### Search over pressure for a target change in volume per atom in CaO (rock salt)

Using PBE+D3(BJ) in VASP, the pressure is varied until the change in volume per atom of CaO (rock salt) lies within 0.40 % of -3.93 %. The available settings were limited to 5, 10, 15 and 20 GPa.

At 10 GPa, the first run yields -7.25 %. A second run at 15 GPa is needed, because the value is too low and one point alone does not show the direction. It gives -10.02 %. Linear estimation from the last two runs gives about 4.0 GPa. At 5 GPa, the closest setting available, the result is -3.97 %. With this value inside the tolerance, the search stops after three runs.